I look among 12 crystals that contain phosphorus for one with a minimum direct gap of 7.942 eV, to within 0.200 eV. Each candidate is calculated in turn with HSE06 in Quantum ESPRESSO. Before these calculations I had relaxed all crystal structures with PBEsol.

The candidates with their known mean atomic mass:

| candidate | structure | mean atomic mass (u) |
|---|---|---|
| KPCO | R3m | 24.5 |
| AlBP2 | R3m | 24.9 |
| ZrPCl | P-4m2 | 52.5 |
| BP | wurtzite | 20.9 |
| LiZnPS4 | I-4 | 33.1 |
| Ta2NbPO10 | Cm | 46.1 |
| Al2PN | R3m | 24.7 |
| ScPO4 | I4_1/amd | 23.3 |
| LiZnP | half-Heusler | 34.4 |
| BP | zinc blende | 20.9 |
| Li3PO4 | Pmn2_1 | 14.5 |
| Sr2PH | P3m1 | 51.8 |

My choice follows earlier results for crystals that contain phosphorus, in which a higher mean atomic mass mostly came with a smaller minimum direct gap.

I start with ScPO4: 7.065 eV. Below target, so I go to BP (zinc blende), with a lower mean atomic mass of 20.9 u, and get 4.372 eV. Against the rule of thumb, BP (zinc blende) takes me further from the target. The mean atomic mass alone does not decide it, and I go on. Since the value is too low, I pick Li3PO4, whose mean atomic mass is lower at 14.5 u. Result: 7.959 eV. This is the crystal sought. Search finished after three runs.